The question addressed here is at which biaxial strain in the (0001) plane the in-plane stress of ZrTiN2 (R-3m) reaches 4.1 GPa, within 0.7 GPa, and it is answered by PBEsol calculations in VASP. Calculations are available only at -1.6, -0.8, +0.8 and +1.6 %, so the answer can be given only in terms of these settings.

A first calculation at −1.6 % gives a value of −7.5 GPa.

The present value is too low. Given that more stretching needs more tensile stress, the appropriate step is towards +0.8 %, and the run at that setting returned 3.7 GPa.

This lies within the tolerance of the target, and the search therefore ends here.